We search 13 crystals that contain calcium for a band gap of 2.657 eV, allowing 0.300 eV. The band gap of each candidate is computed separately with PW91 in GPAW 26.7.0.

The table lists the formation energy for each candidate, taken from earlier calculations.

| candidate | formation energy (eV/atom) |
|---|---|
| CaF2 (P4/mmm) | −3.72 |
| CaPdBr6 (R-3) | −0.95 |
| CaF2 (Pnma) | −3.90 |
| CaPdCl6 (R-3) | −1.13 |
| CaF2 (Pmc2_1) | −3.77 |
| Ca2InAgO4 (P4/mmm) | −1.70 |
| CaF2 (rutile) | −3.92 |
| CaAg3 (Cu3Au type) | −0.16 |
| Ca3Ag (Cu3Au type) | −0.06 |
| CaZn2Ga2 (P4/nmm) | −0.35 |
| SrCaF4 (R-3m) | −3.95 |
| CaMgS2 (R-3m) | −1.83 |
| CaPdF6 (R-3) | −2.32 |

For crystals that contain calcium, earlier results link a higher formation energy to a smaller band gap in most cases. Candidates are picked with this in mind.

The calculation for CaF2 (Pmc2_1), the first candidate, yields a band gap of 6.337 eV.

This is too high, so the next candidate has a higher formation energy: CaMgS2, with −1.83 eV/atom. It gives 2.783 eV.

This is within the tolerance, so this crystal is the one sought.